Among 13 crystals that contain yttrium, the task is to find a crystal whose effective electron mass is 0.11 mₑ to within 0.02 mₑ. The effective electron mass is calculated with PBE, in the unnamed plane-wave code, candidate by candidate.

Earlier calculations give the following band gap for each candidate.

```
candidate          band gap (eV)
LiYZr2O6 (Amm2)              3.5
YAlGaN3 (P3m1)               1.1
LuYAl6O12 (P1)               3.9
YAlIn2N4 (Cmmm)              0.3
La2Y2Al2O9 (P3m1)            1.8
Y2Sc3InN6 (Pm)               1.1
YSc2GaN4 (I4/mmm)            0.6
YNbO4 (Cmmm)                 2.3
YScGaN3 (Imm2)               1.0
YSc2GaN4 (R3m)               0.6
Y2ScAlN4 (P-42m)             0.9
Y2ScAlN4 (R-3m)              0.3
LaYTa2S8 (Cm)                0.3
```

In crystals that contain yttrium, as earlier results show, a larger effective electron mass mostly accompanies a larger band gap. The search uses this as a guide.

First comes Y2Sc3InN6. Its effective electron mass is 0.50 mₑ. The last result is too high, so a crystal with a smaller band gap comes next: YAlIn2N4, at 0.3 eV. It gives 0.10 mₑ. Close enough to 0.11 mₑ, so this crystal is the one looked for.